Calculations with PBE+D3(BJ) in CP2K determine at which shear strain between [001] and [110] the maximum zone-centre phonon frequency without LO shift of CaTl (CsCl type) reaches 137.8 cm⁻¹, to within 0.5 cm⁻¹. The accessible settings are limited to 0, +1.12, +2.25 and +3.38 %.

Run one, at +1.12 %: 141.5 cm⁻¹.

One run cannot show the direction for a value above the target. A run at +3.38 % is added and gives 148.7 cm⁻¹.

The linear estimate from the last two runs is about 0.0 %. The closest setting available is 0 %, which gives 138.0 cm⁻¹.

This is within the tolerance, so the search ends.